## Finding a crystal with a target density of states near the Fermi level among films with (10-10) faces

Which of 11 films with (10-10) faces has a density of states near the Fermi level of 0.6 states/eV per atom, within 0.1 states/eV per atom? We answer this by calculating the density of states near the Fermi level with PBEsol in Quantum ESPRESSO, one candidate after the other. For each candidate, the mean nearest-neighbour distance is already available from earlier calculations. The values are as follows.

```
candidate           crystal structure                     film  mean nearest-neighbour distance (Å)
Ti2NbAl3(10-10)                 P-3m1                   11.7 Å                               2.6497
TiNb3Al2Ru6(10-10)              P-3m1                   11.3 Å                               2.5574
CoPd(10-10)                      R-3m                    4.6 Å                               2.4170
Co2NiSi6(10-10)                 P-3m1                    9.8 Å                               2.2712
NbMoAs2(10-10)                  P-3m1                   11.5 Å                               2.5106
MoN(10-10)                  NiAs type                   10.0 Å                               2.1104
NiRu(10-10)                      R-3m                    4.5 Å                               2.4363
Ti2Ga(10-10)                 P6_3/mmc                   11.6 Å                               2.5905
Ti2InN3(10-10)                  P-3m1                   10.6 Å                               1.9841
TaN(10-10)                      P-62m                    7.5 Å                               2.0739
ZrNb3N4(10-10)                      –  10 Å, Zr at the surface                               2.1665
```

In earlier results for films with (10-10) faces, the density of states near the Fermi level has mostly been higher where the mean nearest-neighbour distance is larger, so the mean nearest-neighbour distance serves as a guide for picking candidates. First up is Ti2NbAl3(10-10), with a result of 0.8 states/eV per atom. Too high, so we choose a smaller mean nearest-neighbour distance. The next candidate is TiNb3Al2Ru6(10-10) (2.5574 Å), which gives 0.6 states/eV per atom. This is the crystal the search was looking for.